Using VASP with PBE, we change the strain along [010] under uniaxial stress for Ba3Cd2As4 (C2/m) until its density lies within 0.006 g/cm³ of 5.671 g/cm³. Calculations are limited to the settings -3.6, -2.4, -1.2 and 0 %.

At 0 %, the first result is 5.625 g/cm³.
The current result is too low. Because stretching a crystal usually lowers its density, the step goes to -2.4 %. It gives 5.681 g/cm³.
The target lies between the results at -2.4 % and 0 %, so the next run is at -1.2 %: 5.652 g/cm³.
Between the neighbouring settings -2.4 % and -1.2 % the result passes 5.671 g/cm³, yet both miss the tolerance. The nearer is -2.4 % at 5.681 g/cm³, and interpolating between them gives roughly -2.0 %.

Below are the runs described above, in order of execution.

| strain (%) | density (g/cm³) |
|---|---|
| 0 | 5.625 |
| -2.4 | 5.681 |
| -1.2 | 5.652 |